## Finding the biaxial strain in the (001) plane at which CsSnBr3 (cubic perovskite) reaches a target volume per atom

This section determines which biaxial strain in the (001) plane brings the volume per atom of CsSnBr3 (cubic perovskite) to 39.797 Å³ within 0.080 Å³, using PBEsol in VASP. Calculations are available only at 0, +0.8, +1.6 and +2.4 %.

At 0 %, the starting point, the value is 38.668 Å³. So far the value is too low. It is known that stretching a crystal usually gives it more volume. The next run accordingly used +0.8 % and obtained 39.202 Å³. From a linear estimate through the last two points, the target lies at about +1.69 %. The next run therefore uses +1.6 % and gives 39.743 Å³. The result is close enough to 39.797 Å³ to lie within the tolerance, so the search stops here.